We have 9 crystals of the CsCl type that contain nickel and want the one with a maximum zone-centre phonon frequency without LO shift of 215.8 cm⁻¹, allowing 5.0 cm⁻¹. The maximum zone-centre phonon frequency without LO shift is calculated with PBEsol in GPAW for one candidate at a time.

From earlier calculations we already know the volume per atom of every candidate. Here they are:

| candidate | volume per atom (Å³) |
|---|---|
| GaNi | 11.96 |
| AlNi | 11.78 |
| ZnNi | 11.49 |
| FeNi | 11.14 |
| BeNi | 8.69 |
| NiHg | 14.84 |
| NiGe | 12.58 |
| NiCu | 10.90 |
| NiSi | 11.10 |

Among crystals of the CsCl type that contain nickel, earlier results show the maximum zone-centre phonon frequency without LO shift mostly falling as the volume per atom rises: a larger volume per atom usually means a lower maximum zone-centre phonon frequency without LO shift. This guides the search.

First we calculate NiSi and obtain 232.7 cm⁻¹.

We need a lower result, which points to a larger volume per atom. ZnNi, with 11.49 Å³, gives 253.1 cm⁻¹.

The result for ZnNi is further off, although the rule of thumb said otherwise. This shows that the volume per atom does not tell the whole story. We go on. Since we are above the target, we move to a larger volume per atom and try GaNi, with a volume per atom of 11.96 Å³. This gives 212.7 cm⁻¹.

This lies within the tolerance of the target, so we have found our crystal.